Among 14 crystals that contain aluminium, which has a minimum direct gap of 1.32 eV? We accept a deviation of 0.10 eV. The minimum direct gap comes from rSCAN calculations in GPAW, one candidate at a time. PBE was used for the relaxation that preceded these calculations. The candidates and their known mean atomic mass are as follows.

| candidate | mean atomic mass (u) |
|---|---|
| AlN (wurtzite) | 20.49 |
| Al3Ga2BN6 (P3m1) | 26.27 |
| AlB2SbP2 (P3m1) | 38.72 |
| AlIn3O6 (R3) | 46.74 |
| Al2GaBN4 (Pm) | 23.82 |
| Al4GaBN6 (P3m1) | 22.71 |
| Li2Al2SiGe3O12 (P1) | 25.29 |
| Al5InP6 (Cm) | 36.30 |
| Al4AsP3 (P-43m) | 34.47 |
| Al3InN4 (Pm) | 31.47 |
| AlCuSiSe4 (I-4) | 62.07 |
| GaAlSb2 (P-4m2) | 85.06 |
| Al4Sb3As (P-43m) | 68.52 |
| AlSb (wurtzite) | 74.37 |

A guide for crystals that contain aluminium: when the mean atomic mass is higher, the minimum direct gap is mostly smaller. Earlier results show this. We start with GaAlSb2, which gives 0.72 eV. That is too low. So we take a crystal with a lower mean atomic mass: AlSb, at 74.37 u. It gives 1.30 eV. That matches the target of 1.32 eV. The search ends here.